Pressure needed for a chosen band gap in Cs3LuBr6 (Fm-3m)

At which pressure does the band gap of Cs3LuBr6 (Fm-3m) reach 4.216 eV, within 0.008 eV? We answer this with PBEsol calculations in VASP 6.6.1. We can only run the calculations at 0, 0.5, 1 and 1.5 GPa.

At 0 GPa, the first run gives 4.054 eV. After a first run at the end of the range that came out too low, only one direction is left. 0.5 GPa gives 4.116 eV. A straight line through the last two points gives about 1.31 GPa. The nearest available setting is 1.5 GPa. It yields 4.215 eV. The result meets the tolerance. We stop here.